For TiMoN2 (P6_3/mmc) we set out to find the biaxial strain in the (0001) plane at which its density of states near the Fermi level reaches 0.361 states/eV per atom, within 0.007 states/eV per atom, by calculation with PBEsol in SIESTA 5.4.2. Before these calculations, the crystal structures had been relaxed with LDA. The set of settings we were able to run comprises -2, -1, 0, +1 and +2 % and nothing else.

The search opened with a run at 0 %, which gave 0.392 states/eV per atom. Since the value was above the target and one run alone gave no indication of direction, we tried -1 % next and obtained 0.359 states/eV per atom. That is close enough to the target of 0.361 states/eV per atom, and no further runs were needed.